The density of CoRuSi4 (R-3m) is to be brought to 5.40 g/cm³, within 0.02 g/cm³, by adjusting the pressure. All runs use PBE in VASP. The admissible settings are limited to 0, 3, 6 and 12 GPa.

A first calculation is made at 12 GPa, with the result 5.74 g/cm³. At this stage the result is too high. It is known that pressure raises the density. The search therefore moves to 3 GPa, where the value is 5.49 g/cm³.

On a linear estimate from the last two runs, about -0.2 GPa is required. The run at 0 GPa, closest to this, gives 5.40 g/cm³. The target is thereby reached within the tolerance, which ends the search after a total of three runs.